Which strain along [001] under uniaxial stress brings the density of WMo3 (P2/m) to 12.279 g/cm³, within 0.006 g/cm³? SevenNet-l3i5 calculations in SevenNet give the answer. Settings are limited to -2.4, -1.2, 0, +1.2 and +2.4 %.

First run at +1.2 %: 12.201 g/cm³.

The value so far is too low. Since stretching a crystal usually lowers its density, the next run uses 0 %, which gives 12.229 g/cm³.

A straight line through the last two runs reaches the target at about −2.1 %. The nearest available setting, −2.4 %, gives 12.282 g/cm³.

That is close enough to the target of 12.279 g/cm³, and the search stops after three runs.